Among 11 crystals of space group P6_3/mmc that contain oxygen, the search is for a crystal with an elastic constant C44 of 30 GPa, within 3 GPa, and the candidates are taken one by one and calculated with PBE using VASP.

The table below gives the formation energy of the candidates, taken from earlier calculations.

| candidate | formation energy (eV/atom) |
|---|---|
| GaAuO2 | −1.160 |
| YGaO3 | −2.728 |
| GaInO3 | −1.712 |
| In2Cd2O5 | −1.282 |
| ScInO3 | −2.500 |
| Zn2In2O5 | −1.439 |
| AlInO3 | −2.269 |
| InCuO2 | −1.142 |
| GaBiO3 | −1.432 |
| GaCuO2 | −1.322 |
| Mg2In2O5 | −1.994 |

Among crystals of space group P6_3/mmc that contain oxygen, a higher formation energy has mostly gone together with a lower elastic constant C44 in earlier results, which provides a guide for the search.

The first crystal calculated is Zn2In2O5, which gives 42 GPa.

The result lies above the target, so the next candidate should have a higher formation energy. This is In2Cd2O5, whose formation energy is −1.282 eV/atom, and it yields 23 GPa.

A linear estimate based on the last two results suggests a formation energy of about −1.340 eV/atom. Of the remaining crystals, GaCuO2 (−1.322 eV/atom) lies nearest to this, and its result is 30 GPa.

This is accordingly the crystal that the search set out to find.